For MgZn2TeSe2 (Cmc2_1), we look for the share of Zn replaced by Cd that gives a volume per atom of 25.443 Å³ (within 0.200 Å³). Calculations with LDA in SIESTA will tell us. The answer must come from the settings we can actually run. Those are 0, 25, 50, 75 and 100 %, and only those.

We begin with a run at 50 %. It returns 26.482 Å³. That is too high. One run does not tell us which way to go. So we make a second run, at 75 %. It gives 27.378 Å³. Fit a straight line to the last two points. The target falls at roughly 21 %. So we run at 25 %, the nearest setting. We get 25.569 Å³. This is within the tolerance, and the search ends. In total we made three runs.